We look for the pressure that brings the minimum direct gap of Al2GaSb3 (P3m1) to 1.19 eV, to within 0.02 eV, calculating with G0W0@PBE in ABINIT 10.8.3. The crystal structures had been relaxed with PBEsol before these calculations. Calculations were possible only at 0, 1, 2, 3 and 4 GPa.

Our first run is at 0 GPa, and it comes out at 1.00 eV. Because the starting setting was already at the edge of the range, a result that is too low leaves the search with only one direction to move in. Trying 1 GPa next gives 1.10 eV. Going by a straight line through the last two runs, the target lies at about 1.9 GPa. So the next run is at 2 GPa, the nearest possible setting, which gives 1.18 eV. That is close enough to the target of 1.19 eV, and the search stops after three runs.

The table below lists all the runs described above, in the order in which they were made.

| pressure (GPa) | minimum direct gap (eV) |
|---|---|
| 0 | 1.00 |
| 1 | 1.10 |
| 2 | 1.18 |